**Screening crystals that contain tin for a prescribed band gap**

The aim is to find, among 10 crystals that contain tin, a crystal whose band gap is 2.351 eV within 0.100 eV. Each candidate is calculated in turn with LAK in VASP. Before these calculations, the structures were relaxed with r2SCAN. The table gives the known mean atomic mass for every candidate.

```
candidate	structure	mean atomic mass (u)
NiAg2Sn	P3m1	98.3
ZnSn4S5	I4/mmm	70.1
Hf2Sn2TeS7	Cm	78.9
Si6GeSn3C2	Cm	51.8
Si3Ge2Sn3C4	Cm	52.8
Ni2Pd7Sn2Sb	P-3m1	101.8
ZrHfSn2O8	P422	52.9
Ag2PdSn	P3m1	110.2
BaMgSn2O6	P4/mmm	49.5
Zn3Sn2O5	Imm2	51.4
```

For crystals that contain tin, earlier results link the mean atomic mass to the band gap. Those with a higher mean atomic mass mostly have a smaller band gap. The search makes use of this trend.

For Zn3Sn2O5, the first candidate, the band gap is 1.907 eV. Too low a result calls for a lower mean atomic mass. The candidate BaMgSn2O6, at 49.5 u, gives 2.379 eV. This crystal meets the target within the tolerance. The search is complete.